## The strain along [0001] under uniaxial stress at which Si3Ge5Sn2 (R3m) reaches a target transverse strain

At which strain along [0001] under uniaxial stress does the transverse strain of Si3Ge5Sn2 (R3m) come to 0.20 %, within 0.04 %? Calculations with PET-OMAD-S, run in UPET, are used to find out. Results can only be obtained for -1.5, -0.75, +0.75 and +1.5 %.

Starting at +0.75 %, the result is -0.18 %.

At this stage the result is too low. It is known that a crystal that is stretched in one direction usually shrinks across it, so the search moved to -0.75 %, which gave 0.18 %.

That is close enough to the target of 0.20 %, and the search stops after two runs.